At which strain along [110] under uniaxial stress does the uniaxial stress of AlAs (zinc blende) reach 1.4 GPa, within 0.3 GPa? Calculations with PBEsol in Quantum ESPRESSO answer this. We are restricted to runs at -3, -1.5, +1.5 and +3 %.

A first run is made at -1.5 %, and it gives -1.6 GPa. The value so far is too low. Since more stretching needs more tensile stress, the next setting to try is +1.5 %, which gives 1.5 GPa. No more runs are needed, since this result is within the tolerance of the target.